**The volume per atom of crystals of space group P-3m1: a targeted search**

The question is which of 10 crystals of space group P-3m1 has a volume per atom of 10.73 Å³, within 1.00 Å³. We calculate the volume per atom for one candidate at a time, with RPBE in VASP.

Before the search, the mean atomic mass of each candidate is available. The values are these:

```
candidate	mean atomic mass (u)
La2O3	65.2
Mg3Sb2	63.3
Li2RuN2	28.6
MnFe2N2	38.9
BaSn2	124.9
NiPdIrWMo	127.4
Nb2N	66.6
Co	58.9
InAgI2	119.1
SrMn2P2	51.9
```

Earlier results for crystals of space group P-3m1 show that those with a higher mean atomic mass mostly have a larger volume per atom. This guides the choice of the next candidate.

We start with Nb2N and obtain a volume per atom of 13.96 Å³. The value exceeds the target. A candidate with a lower mean atomic mass is Co (58.9 u), and its result is 11.15 Å³. This crystal is therefore the one we were looking for, and the search ends after two runs.